For BN (single layer), the biaxial strain in its plane is sought at which the minimum direct gap equals 5.517 eV within 0.010 eV. The search uses r2SCAN as implemented in VASP 6.6.1. The set of permitted settings is limited to -1, 0, +1 and +2 %, and any run must use one of these.

At 0 %, the starting point, the result is 5.429 eV. Since the result falls short of the target and one run alone cannot indicate the direction, a second run at +2 % is made. This gives 5.260 eV.

A straight line through the last two runs reaches the target at about -1.0 %. The nearest available setting is -1 %, which gives 5.514 eV. The target is reached to within tolerance, and the search ends.